Searching among crystals with the antifluorite structure for a target minimum optical phonon frequency

Which of 11 crystals with the antifluorite structure has a minimum optical phonon frequency of 238.7 cm⁻¹, within 5.0 cm⁻¹? To answer this, candidates are calculated one after another with PBE in VASP 6.6.1. The mean nearest-neighbour distance of each candidate is known from earlier calculations and is listed in the table below.

```
candidate,mean nearest-neighbour distance (Å)
K2O,2.8084
Ti2Ni,2.5313
K2S,3.2335
Hf2Co,2.6718
Al2W,2.6445
Al2Pt,2.5739
Ir2P,2.4205
Li2Se,2.6002
Na2Se,2.9607
Ni2Si,2.3035
Li2S,2.4735
```

For crystals with the antifluorite structure, earlier results show that a larger mean nearest-neighbour distance mostly goes with a lower minimum optical phonon frequency, and the choice of candidates followed this trend. The first calculation, for K2S, gives 123.7 cm⁻¹. Because this is too low, we move to a smaller mean nearest-neighbour distance and calculate Hf2Co, whose mean nearest-neighbour distance is 2.6718 Å. This gives 153.5 cm⁻¹. Too low, so a crystal with a smaller mean nearest-neighbour distance is tried: Ni2Si, at 2.3035 Å, which gives 237.1 cm⁻¹. This crystal meets the target within the tolerance, which ended the search after three runs.